**Selecting among crystals that contain antimony by mean nearest-neighbour distance**

There are 15 crystals that contain antimony to choose from. The aim is a mean nearest-neighbour distance of 2.96 Å, within 0.03 Å. Candidates are calculated one after the other with PBEsol in VASP 6.6.1.

The table below lists the mean atomic mass of each candidate. These values are already known.

```
candidate       structure  mean atomic mass (u)
Al2InSbAs2           Imm2                    73
Al4GaSb2As3         I-4m2                    65
CuSiSb2            P4/mmm                    84
Ga3SbP2              P2/m                    65
Al3Ga2Sb4As            Cm                    78
Al3Ga3Sb2As2P2         Pm                    62
In4SbN3              Pmm2                    78
AlGaSbP              Pmm2                    62
Al3Tl3SbAs2P3        P31m                    88
SrReBiSb           I4/mmm                   151
Al3In2SbAs4           R3m                    73
Al2GaInSb4           Amm2                    91
AlGa2SbN4           P-42m                    43
AlSbP2Cl2            P2/m                    47
AlGa2BSb4              Cm                    83
```

Among crystals that contain antimony, a higher mean atomic mass mostly goes with a larger mean nearest-neighbour distance. Earlier results show this. We use it to choose the next candidate. We start with AlSbP2Cl2. The calculation gives 2.37 Å. The value is too low. We therefore choose a crystal with a higher mean atomic mass. That crystal is Al2GaInSb4, with 91 u. It gives 2.68 Å. This result is too low. A crystal with a higher mean atomic mass is tried next. That is SrReBiSb, with a mean atomic mass of 151 u. It gives 2.96 Å. The result lies within the tolerance. So this is the crystal sought.